## Screening crystals that contain indium for a chosen band gap

Which of 10 crystals that contain indium has a band gap of 0.31 eV, within 0.04 eV? I calculated the band gap with PBEsol in VASP, one candidate at a time.

The mean atomic mass of each candidate is already known and is listed below.

\begin{tabular}{lrr}
\hline
candidate & structure & mean atomic mass (u) \\
\hline
Hf4AlInC2 & P-6m2 & 110.0 \\
InPO4 & Cmmm & 35.0 \\
GaIn3As2P2 & P3m1 & 78.2 \\
Al2In2AsP3 & Pm & 56.4 \\
Ga3In5S8 & C2 & 65.0 \\
Al4GaInSb2As4 & Cm & 69.6 \\
InCoCu2 & P4mm & 75.2 \\
InAgSe2 & P4/nmm & 95.2 \\
MnInNiAu & F-43m & 106.4 \\
Sc4AlInN6 & Cmmm & 33.8 \\
\hline
\end{tabular}

I relied on a trend seen in earlier results for crystals that contain indium: where the mean atomic mass is higher, the band gap mostly falls.

My first calculation was for Al2In2AsP3. The result is 0.93 eV. Too high, so I looked for a higher mean atomic mass and took InAgSe2 (95.2 u). The result is 0.00 eV. A straight line through the last two results puts the target at a mean atomic mass of about 82.3 u. Of the remaining candidates, GaIn3As2P2 comes closest (78.2 u), and it gives 0.00 eV. The result lies below the target, so the next candidate was Ga3In5S8, with a lower mean atomic mass of 65.0 u. Its result is 0.32 eV. So this is the crystal that the search was meant to find, reached after four runs.